Step by step: choosing the biaxial strain in the (010) plane for a wanted effective hole mass in Al2In2SeS3 (Pm)

For Al2In2SeS3 (Pm), we looked for the biaxial strain in the (010) plane at which the effective hole mass was 0.54 mₑ, give or take 0.01 mₑ. We ran PBEsol in VASP 6.6.1 at one setting after another. We could only run calculations at -1.5, -0.75, 0, +0.75 and +1.5 %, so we limited the search to these settings.

We started at 0 % and got 0.51 mₑ. We were below the target and did not yet know the direction, so we tested +0.75 %. The result was 0.53 mₑ. The value lay within the tolerance, and the search was complete after two runs.